### Tuning the mean nearest-neighbour distance of WMoS4 (single layer) by strain along the line at right angles to a shortest lattice vector under uniaxial stress

The task is to find the strain along the line at right angles to a shortest lattice vector under uniaxial stress at which WMoS4 (single layer) has a mean nearest-neighbour distance of 2.3945 Å, within 0.0006 Å. The runs use r2SCAN in the unnamed code. Only the following settings are available: -1.5, -0.75, 0, +0.75 and +1.5 %.

A first calculation at −0.75 % yields 2.4010 Å. Because stretching a crystal usually moves its atoms apart and the current value is too high, the next setting to try is −1.5 %. This yields 2.3947 Å. That meets the tolerance, and the search stops after two runs.